## Screening crystals that contain copper for a given net spin moment per atom

We search 12 crystals that contain copper for a net spin moment per atom of 0.886 μB, within 0.040 μB, calculating one candidate after another with r2SCAN as implemented in the unnamed code. The crystal structures had been relaxed beforehand with PBEsol.

For reference, the following table lists the density of states near the Fermi level of each candidate, taken from earlier calculations.

```
candidate	structure	DOS within 0.2 eV of the Fermi level (states/eV per atom)
Co2Ni2Cu	R-3m	0.9
Co2Ni3Cu2	Cm	0.9
Co2Cu4Pt	R3m	0.6
Al2CoCu	P4/mmm	0.3
CsCuBrCl2	Cmcm	0.6
CoNiCu4	R-3m	0.5
Al2Co3Cu3	R-3m	0.7
FeCuSe2	P-42m	0.6
CoCu	CsCl type	0.8
CoNi2Cu2	R3m	0.8
Fe3CoCuPd	Amm2	0.6
Co2NiCu	Cm	0.9
```

The choice is guided by earlier results for crystals that contain copper: those whose density of states near the Fermi level is higher mostly have a net spin moment per atom that is larger.

The first candidate is Co2NiCu, with a net spin moment per atom of 1.084 μB. Since the result is above the target, the next candidate should have a lower density of states near the Fermi level. We pick CoCu (0.8 states/eV per atom), which gives 0.884 μB. So this crystal is the one sought, found in two runs.